Goal: a mean nearest-neighbour distance of 2.747 Å ± 0.001 Å for Ta2W2Mo (Fmm2), by varying the strain along [001] under uniaxial stress. Calculations: EAM, LAMMPS 22 Jul 2025. The search is restricted to the settings -2.4, -1.6, -0.8 and 0 %.

Start at 0 %, which gives 2.750 Å. Because stretching a crystal usually moves its atoms apart, a value that is too high calls for −1.6 %. Result: 2.737 Å. Bracketed by −1.6 % and 0 %, the target is sought at −0.8 %, which gives 2.747 Å. The target of 2.747 Å is met within the tolerance, and the search stops here.